The question is at which pressure the volume per atom of In3Ni2Au (Cccm) reaches 19.30 Å³, within 0.06 Å³. Calculations with PBE in SIESTA answer it. Only the settings 0, 2.5, 5 and 7.5 GPa are available for runs.

A first calculation at 7.5 GPa yields 18.46 Å³. The value so far is too low. It is known that pressure lowers the volume per atom. The next setting is chosen on the side this points to. That setting is 5 GPa. It gives 18.84 Å³.

A straight line through the two latest points reaches the target at roughly 2.0 GPa. The setting 2.5 GPa comes closest. The run there gives 19.27 Å³. The result matches the target of 19.30 Å³ within the tolerance. The search stops after three runs.